### Adjusting the pressure to set the mean nearest-neighbour distance of Zr2CS (P6_3/mmc)

We sought the pressure at which Zr2CS (P6_3/mmc) had a mean nearest-neighbour distance of 2.3715 Å, within 0.0020 Å, and answered the question with PBEsol in VASP. Only the settings 0, 2.5, 5 and 7.5 GPa were open to calculation.

The search began at 7.5 GPa, where the value came out at 2.3678 Å.

The value obtained so far was too low. Since pressure usually brings the atoms closer together, the next run used 5 GPa, which gave 2.3767 Å. No setting met the tolerance. The target of 2.3715 Å fell between the results for the adjacent settings 5 GPa and 7.5 GPa, of which 7.5 GPa came closer with 2.3678 Å. Linear interpolation placed the target at about 6.5 GPa.